### Ni3Sn2S2 (R-3m): finding the pressure that gives a target mean nearest-neighbour distance

This study searches for the pressure that brings the mean nearest-neighbour distance of Ni3Sn2S2 (R-3m) to 2.326 Å, to within 0.001 Å, using PBE calculations in SIESTA 5.4.2. Only the settings 0, 2.5, 5 and 7.5 GPa were available for the runs.

The search begins at 0 GPa, with a result of 2.353 Å. At this point the result is too high. It is known that pressure usually brings the atoms closer together. This points the search toward 2.5 GPa, where the value is 2.343 Å. From the last two runs, a linear estimate puts the target at about 6.7 GPa. The closest setting available is 7.5 GPa, and there the result is 2.326 Å. The value of 2.326 Å at 7.5 GPa satisfies the target of 2.326 Å, and the search is complete after three runs.